**Searching crystals of space group Cm for a given maximum zone-centre phonon frequency without LO shift**

Here's a search through 12 crystals of space group Cm for a maximum zone-centre phonon frequency without LO shift of 237 cm⁻¹ (tolerance 30 cm⁻¹). Each maximum zone-centre phonon frequency without LO shift is a PET-OMat-S calculation in UPET, done one candidate at a time. Here are the candidates with their known mean atomic mass:

<table>
<tr><th>candidate</th><th>mean atomic mass (u)</th></tr>
<tr><td>AlCoNi</td><td>48.20</td></tr>
<tr><td>Zr2SiC3</td><td>41.09</td></tr>
<tr><td>Y2Sc2InN5</td><td>45.26</td></tr>
<tr><td>TaAl2SbO8</td><td>40.39</td></tr>
<tr><td>SiGeSn2</td><td>84.53</td></tr>
<tr><td>HgPb3Se2S2</td><td>130.53</td></tr>
<tr><td>YSc4AlN6</td><td>31.65</td></tr>
<tr><td>AlIn3As4</td><td>83.89</td></tr>
<tr><td>Al3Ga3Bi2N4</td><td>63.68</td></tr>
<tr><td>SnC7</td><td>25.35</td></tr>
<tr><td>NiCu2Ru</td><td>71.71</td></tr>
<tr><td>AlGa5Bi6</td><td>135.79</td></tr>
</table>

Looking at earlier results for crystals of space group Cm, those with a higher mean atomic mass tend to have a lower maximum zone-centre phonon frequency without LO shift. I used that to pick candidates. NiCu2Ru comes first, at 271 cm⁻¹. That's above the target. Next is AlIn3As4, whose mean atomic mass is higher at 83.89 u, and it gives 317 cm⁻¹. AlIn3As4 went in the opposite direction to what the mean atomic mass suggested, so the mean atomic mass is only a rough guide. Since the result is above the target, I picked a crystal with a higher mean atomic mass, SiGeSn2 with 84.53 u, and got 426 cm⁻¹. SiGeSn2 went in the opposite direction to what the mean atomic mass suggested, so the mean atomic mass is only a rough guide. Since the result is above the target, I picked a crystal with a higher mean atomic mass, HgPb3Se2S2 with 130.53 u, and got 223 cm⁻¹. It's within the tolerance, so this is the one. Total: four runs.